**Matching a wanted band gap across crystals that contain aluminium**

Which of 10 crystals that contain aluminium reaches a band gap of 0.496 eV, within 0.100 eV? To answer this, the band gap is computed with PBE in CP2K 2026.2 for one candidate at a time. Before these calculations, the crystal structures had been relaxed with a different method, PBEsol. Each candidate's mean atomic mass is already known and serves as a guide. The values are listed below.

```
candidate	structure	mean atomic mass (u)
ZrHfAl6	I4mm	54
Sc2AlP3	P-6m2	35
Al4GaInSb6	P3m1	85
AlGa2BN4	P3m1	29
AlPO4	P-42_1m	20
Al10Cu3PtRh	Pm	51
Zn2Al3InO8	R-3m	32
AlRh3	P-6m2	84
Al6Sb3As2P	Cm	59
AlMo4Se8	F-43m	80
```

For crystals that contain aluminium, a higher mean atomic mass has mostly been found together with a smaller band gap in earlier results. The search uses this to decide which candidate to calculate next.

The search starts with Al4GaInSb6, and the calculation gives 0.316 eV. With the last result too low, AlRh3 is chosen next for its lower mean atomic mass of 84 u. Its calculation gives 0.000 eV. For AlRh3 the value moved away from the target, which the rule of thumb did not predict. The mean atomic mass therefore does not decide the outcome alone, and the search continues. With the last result too low, Al6Sb3As2P is chosen next for its lower mean atomic mass of 59 u. Its calculation gives 0.437 eV. This crystal is therefore the one the search was looking for, and the search ends after three runs.